Find the pressure for which the density of RbGaCuAs2 (P-4m2) equals 5.274 g/cm³, within 0.040 g/cm³. The calculations use LDA and run in GPAW. The runs can be done at 0, 2, 4, 6 and 8 GPa. No other settings are possible.

The first run is at 2 GPa. It gives 5.090 g/cm³. We have a value that is too low. It is known that pressure raises the density. This points to 6 GPa as the next setting. That run gives 5.460 g/cm³. A linear estimate from the last two runs gives about 4.0 GPa. The nearest available setting is 4 GPa. There we get 5.286 g/cm³. This value is close enough to the target of 5.274 g/cm³. The search stops here.